# Tuning the volume per atom of TiH2 (fluorite) by pressure

At which pressure does the volume per atom of TiH2 (fluorite) reach 7.06 Å³, within 0.01 Å³? Calculations with r2SCAN in GPAW 26.7.0 answer this. Calculations can be done at 0, 1.5, 3, 4.5 and 6 GPa and at no other setting.

Starting at 0 GPa, the result is 7.13 Å³. It is known that pressure lowers the volume per atom. With the current value too high, the search continues at 1.5 GPa, which yields 7.06 Å³. With this value the target of 7.06 Å³ is met, and no further run is needed.